Here we search 12 crystals of space group P4/mmm for a Debye temperature of 370.3 K, allowing 20.0 K. The calculations use r2SCAN in the unnamed plane-wave code and treat one candidate at a time.

Each candidate comes with a known mean atomic mass, listed here.

| candidate | mean atomic mass (u) |
|---|---|
| TiMnCo4Sn2 | 72 |
| YInN2 | 58 |
| CsRbBr2 | 95 |
| TiVC2 | 31 |
| WMoO6 | 47 |
| TaAl5CuW | 70 |
| SnSF2 | 47 |
| TiNbC2 | 41 |
| TiTaC2 | 63 |
| Al5CuWMo | 60 |
| ZrTaAl2 | 82 |
| Y2Sc5GaN8 | 37 |

To choose among the candidates, we use a trend seen in earlier results for crystals of space group P4/mmm: those with a higher mean atomic mass mostly show a lower Debye temperature. We start the search with YInN2 and obtain 549.4 K. This is too high, so we turn to a crystal with a higher mean atomic mass: TiMnCo4Sn2, whose mean atomic mass is 72 u. It gives 447.9 K. A linear estimate gives a mean atomic mass of about 83 u. Among the remaining candidates, ZrTaAl2 comes closest at 82 u. It gives 386.4 K. The result lies within the tolerance, which makes this the crystal sought. No further candidates need to be checked.